The goal is to find the thickness of a film with (010) faces at which the net spin moment per atom for CoPt2Rh (C2/m) comes to 0.802 μB, within 0.007 μB. I ran PBEsol calculations in the unnamed plane-wave code at several settings. Only 4, 5.4, 6.7 and 8.1 Å are available as settings for the runs, so intermediate values can't be checked directly.

I started at 5.4 Å and got 0.890 μB.

That's too high, and from one run there's no telling which way to go, so the second run is at 4 Å. It gives 0.911 μB.

The value moved away from the target, so 6.7 Å, on the other side, is next. The result is 0.803 μB.

That's within the tolerance, so the search is done.